## Tuning the minimum direct gap of Li3TaTe4O12 (P1) by biaxial strain in the (001) plane

At which biaxial strain in the (001) plane does the minimum direct gap of Li3TaTe4O12 (P1) reach 3.079 eV, within 0.004 eV? I answer this question with calculations using PBE in GPAW 26.7.0. Calculations are available only at the following settings: -2.25, -1.5, -0.75 and 0 %.

The first run, at −2.25 %, gives 3.038 eV. I began at one end of the range of settings, and the result there was too low. All remaining candidates lie on the opposite side, so the second run uses −1.5 %. It gives 3.080 eV.

I thus arrive at −1.5 %, where the value of 3.080 eV satisfies the target of 3.079 eV. Interpolation between the calculated points places exactly 3.079 eV at approximately −1.518 %.